At which pressure does the lattice parameter a of CsOs2O6 (Fd-3m) come to 9.8932 Å, within 0.0100 Å? I answered this with calculations using r2SCAN+D3(BJ)+SOC in the unnamed plane-wave code. Only 0, 3, 6, 9 and 12 GPa can be used as settings.

The first run, at 0 GPa, gives 10.1343 Å. The value so far is too high. Since pressure usually shortens the lattice parameters, I moved to 3 GPa, which gave 10.0690 Å.

Drawing a straight line through the two most recent results puts the target at roughly 11.1 GPa. The nearest setting I can use is 12 GPa. It gives 9.8985 Å. The value is within the tolerance, so the search was complete after three runs.